To find where the maximum zone-centre phonon frequency without LO shift of TaNbC2 (P-6m2) comes to 750.19 cm⁻¹, within 3.00 cm⁻¹, we vary the pressure and calculate each setting with r2SCAN in GPAW 26.7.0. Only the settings 0, 5, 10 and 20 GPa are available for calculation.

The first run, at 0 GPa, gives 733.72 cm⁻¹. The search starts at an extreme setting, and the value there is too low. That leaves only one direction to go. Setting 10 GPa comes next and yields 765.06 cm⁻¹.

A linear estimate places the target around 5.3 GPa. We take the nearest setting, 5 GPa, and obtain 749.77 cm⁻¹. The value falls inside the tolerance around the target, which ends the search after three runs.